## The biaxial strain in the (010) plane that gives Ti3CN2 (Immm) a chosen strain normal to the plane

The task is to find a biaxial strain in the (010) plane for Ti3CN2 (Immm). At that biaxial strain in the (010) plane, the strain normal to the plane should be -0.5 %, within 0.1 %. Calculations with MACE-MPA-0 in MACE answer this. The settings at which a calculation may be performed are restricted to -2.4, -1.2, +1.2 and +2.4 %.

The first result is 0.6 %. It comes from the run at -1.2 %. So far the result was too high. It is known that a crystal that is stretched in a plane usually gets thinner across it. That pointed to +1.2 % as the next setting. The run gave -0.5 %. The target is -0.5 %, and this is within the tolerance. We stop here.